### The ionisation energy of films that contain scandium: picking a crystal that meets a target

Our goal is a crystal with an ionisation energy of 4.4 eV, allowing 0.1 eV either way. There are 13 films that contain scandium to choose from, and each calculation, done with PBEsol in VASP, covers one of them. The table below lists the band gap of each candidate, known from earlier calculations.

| candidate | crystal structure | film | band gap (eV) |
|---|---|---|---|
| ScPdSb(110) | half-Heusler | 4.4 Å | 0.50 |
| NaScZn4N4(100) | P2/m | 5.8 Å | 0.84 |
| ScZnGaO4(11-20) | R3m | 8.2 Å | 2.52 |
| ScAlP2(11-20) | P3m1 | 4.0 Å | 1.72 |
| Sc3Al2N5(010) | Immm | 4.4 Å | 1.13 |
| Sc3AlInN5(010) | Imm2 | 6.7 Å | 0.86 |
| ScGaO3(001) | Pnma | 5.0 Å | 2.97 |
| Y2ScAlO6(11-20) | P-6m2 | 3.5 Å | 3.60 |
| ScInN2(11-20) | R-3m | 6.5 Å | 0.40 |
| ScAlInN3(010) | Imm2 | 4.5 Å | 1.33 |
| Sc5Al3Ga2N10(11-20) | – | 8 Å, Ga at the surface | 0.52 |
| ScCuS2(11-20) | P3m1 | 3.7 Å | 1.58 |
| ScNbO4(001) | P2/c | 10.1 Å | 3.06 |

For films that contain scandium, earlier results show the band gap and the ionisation energy mostly rising together, so a larger band gap suggests a higher ionisation energy. That guides our choice.

Our first calculation is for Y2ScAlO6(11-20), and it gives an ionisation energy of 5.9 eV. Too high a result points to a smaller band gap, and ScZnGaO4(11-20), at 2.52 eV, is calculated next, yielding 5.9 eV. That's above the target. Next is Sc3Al2N5(010), whose band gap is smaller at 1.13 eV, and it gives 3.8 eV. The last two results define a straight line that meets the target at a band gap of around 1.53 eV. The nearest remaining crystal is ScCuS2(11-20) (1.58 eV), which gives 5.3 eV. Drawing a straight line through the last two points, we expect the target near a band gap of 1.31 eV. The closest candidate left is ScAlInN3(010), at 1.33 eV. Its result is 4.4 eV. The result is close enough, so the search can stop here with this crystal.